# The net spin moment per atom as a criterion for choosing among crystals of space group P-3m1

Among 15 crystals of space group P-3m1, one with a net spin moment per atom of 0.36 μB, within 0.08 μB, is wanted. Calculations with PBEsol in FLEUR MaX-R8.1 treat one candidate at a time. The crystal structures had been relaxed beforehand with a different method, PBE.

The density of states near the Fermi level of each candidate has been calculated before. The table that follows reports these results.

| candidate | DOS within 0.2 eV of the Fermi level (states/eV per atom) |
|---|---|
| MnPtTe2 | 0.61 |
| VMnAs2 | 0.76 |
| TiCrO2 | 0.81 |
| FeNi2O3 | 0.89 |
| VMoTe2 | 0.60 |
| VMnSb2 | 0.92 |
| TiCrTe2 | 0.65 |
| VCrAs2 | 0.69 |
| FeNi5 | 1.40 |
| CrWN2 | 0.68 |
| MnMoP2 | 0.52 |
| TiAl2PbO6 | 0.34 |
| FeCo2 | 1.02 |
| MnFe3Co2 | 0.95 |
| Hf2CrN3 | 0.33 |

Earlier results for crystals of space group P-3m1 show that those with a higher density of states near the Fermi level mostly have a larger net spin moment per atom. This trend guides the choice of the next candidate. For MnFe3Co2, the first candidate, the calculation yields 2.15 μB. The result exceeds the target. We therefore turn to Hf2CrN3, whose density of states near the Fermi level of 0.33 states/eV per atom is lower. Its value is 0.32 μB. With this result the target is met within the tolerance. This crystal is the answer, and the search took two runs.